### Target transverse strain of ScAlIn2N4 (Cm): scan over strain along [100] under uniaxial stress

The task was to find the strain along [100] under uniaxial stress at which the transverse strain of ScAlIn2N4 (Cm) reached 0.62 %, within 0.06 %. This was answered with calculations using r2SCAN+rVV10 in VASP. Runs were limited to -2, -1, +1 and +2 %, and the answer was sought among these settings only.

We started at +1 %, which gave -0.31 %.

The result was too low, and it is known that a crystal that is stretched in one direction usually shrinks across it. The search therefore moved to -2 %, which gave 0.62 %. This was close enough to the target, and we stopped the search at that point.